### Ge3Sn (R3m): adjusting strain along [0001] under uniaxial stress to reach a set uniaxial stress

At what strain along [0001] under uniaxial stress does Ge3Sn (R3m) have a uniaxial stress of -1.559 GPa, within 0.200 GPa? PET-MAD-S 1.6 runs in UPET 0.3.1 are used to find out. At -2, -1, +1 and +2 % a run is possible, and at no other setting.

A first calculation at +2 % returns 1.854 GPa. The value so far is too high. Since more stretching needs more tensile stress, the next setting is +1 %. It gives 0.968 GPa.

The last two results, joined by a straight line, point to about -1.9 %. At -2 %, the closest setting, the value is -1.687 GPa. Close enough to -1.559 GPa. The search stops after three runs.